For ZrHf4N5 (I4/mmm), I look for the biaxial strain in the (001) plane at which the density comes to 12.73 g/cm³, within 0.04 g/cm³, using LDA in VASP. The available runs cover -2, -1, 0, +1 and +2 %, with nothing in between.

I start at 0 % and get 12.96 g/cm³. At this point the result is too high, and stretching a crystal usually lowers its density. That points to +2 %, and the run there gives 12.56 g/cm³.

A straight line through the last two results points to about +1.2 %. I run +1 %, the closest setting available, and it gives 12.76 g/cm³. It falls within the tolerance, which ends the search after three runs.